For Ti3Co3SiGe2 (P-6), the share of Ti replaced by Hf is changed until the Young's modulus comes to 206.3 GPa, within 2.0 GPa. Method: MACE-MPA-0. Program: MACE 0.3.16. Runs are available only at 0, 33.3, 66.7 and 100 %.

Run 1 at 33.3 % gives 197.9 GPa. The value is below the target. With one run the direction is not known, so the second run is at 66.7 %. Result: 207.2 GPa. This meets the target of 206.3 GPa. No further runs.